We searched for the share of Te replaced by S at which the lattice parameter b of MgTe (wurtzite) equals 6.95 Å to within 0.05 Å. All runs used r2SCAN as implemented in the unnamed plane-wave code. Calculations are available only at 0, 25, 50, 75 and 100 %.

The starting point was 75 %, which gave 7.19 Å. The result exceeded the target. A second run at 50 % was needed to see which way to move, and it gave 7.40 Å.

The direction of the last step was wrong. A run on the other side, at 100 %, gave 6.98 Å. This lies within the tolerance of the target value. No further runs are needed.